For ZnTe (zinc blende) I look for the share of Te replaced by O at which the maximum zone-centre vibration frequency comes to 393.07 cm⁻¹, within 20.00 cm⁻¹, using PBEsol calculations in VASP. For this question I work with the settings 0, 25, 75 and 100 % only, because those are the ones at which a run can be done.

My first calculation is at 25 %. It gives 341.65 cm⁻¹. The value is too low. With only one run I cannot yet tell in which direction to move, so I make a second run at 75 %, which gives 389.19 cm⁻¹. This is close enough to the target of 393.07 cm⁻¹, and the search ends after two runs.